**Finding the share of Te replaced by Se that gives BiSb3Te6 (single layer) a chosen lattice parameter a**

Here the share of Te replaced by Se serves as the setting to be tuned. The goal is a lattice parameter a of 4.0776 Å for BiSb3Te6 (single layer), within 0.0100 Å, as calculated with PET-OMAD-S in UPET 0.3.1. Only the settings 0, 16.7, 66.7, 83.3 and 100 % are accessible in the calculations.

At 66.7 %, the result is 4.1216 Å. Since the value is too high and one run gives no direction, the next run is at 100 %. It yields 4.0322 Å.

The last two runs suggest, by a linear estimate, a setting of about 83 %. The closest available one is 83.3 %. It gives 4.0829 Å. The target was 4.0776 Å, and this result lies within the tolerance. The search therefore ends.

For reference, the following table gathers the runs in their original order.

```
share replaced (%)   a (Å)
66.7                4.1216
100                 4.0322
83.3                4.0829
```